Target: band gap of 0.888 eV ± 0.090 eV among 10 crystals of space group Cmc2_1. Candidates are calculated one by one with r2SCAN in GPAW. Structures were relaxed beforehand with PBE. Candidates with their known mean atomic mass:

| candidate | mean atomic mass (u) |
|---|---|
| Ge2N2O | 37.9 |
| Al3As2P | 43.6 |
| Al2InN3 | 35.1 |
| MgZnCdO3 | 41.7 |
| MgZnCdS3 | 49.7 |
| Li4ZrS3O | 25.7 |
| Al2GaP3 | 36.1 |
| Ge2As2O | 62.2 |
| ZrGeTe4 | 112.4 |
| Si2N2O | 20.0 |

For crystals of space group Cmc2_1, earlier results link mean atomic mass and band gap: where the mean atomic mass is higher, the band gap is mostly smaller. This sets the order of the search. Run 1, ZrGeTe4: 0.638 eV. The result is too low. Moving to a lower mean atomic mass, Ge2As2O at 62.2 u gives 0.949 eV. That is within the tolerance around the target of 0.888 eV, so this crystal is the answer. The search took two runs.